## Selection by Young's modulus among crystals that contain carbon

Among 11 crystals that contain carbon, one with a Young's modulus of 228.90 GPa, within 20.00 GPa, is sought. The Young's modulus is calculated for one candidate at a time at the MACE-MPA-0 level with MACE 0.3.16.

Below, the candidates are given with the formation energy known from earlier calculations.

```
candidate           formation energy (eV/atom)
Hf2AlC (Imm2)                           -0.222
TaVBe2C2 (P-6m2)                        -0.293
TiTa8AlC6 (P-6m2)                       -0.578
GePb2C (P-4m2)                           0.888
ZrHf3PC3 (Pmmm)                         -0.942
Cd2Co3Ni3C2 (P4mm)                       0.087
NbVPC (R3m)                             -0.604
Hf3Ta3Al2C4 (P3m1)                      -0.706
TiMoC (P3m1)                            -0.517
ZrNbC2 (P4/nmm)                         -0.723
InBiC3N6 (R3c)                           0.032
```

Candidates are selected on the basis that, for crystals that contain carbon, earlier results mostly link a higher formation energy with a lower Young's modulus. For Hf3Ta3Al2C4, chosen as the starting candidate, the Young's modulus is found to be 293.57 GPa. The result lies above the target, and the next candidate is therefore TiMoC, whose formation energy is higher at -0.517 eV/atom. A value of 217.41 GPa is obtained. This result is within the tolerance, so this crystal was identified as the one sought.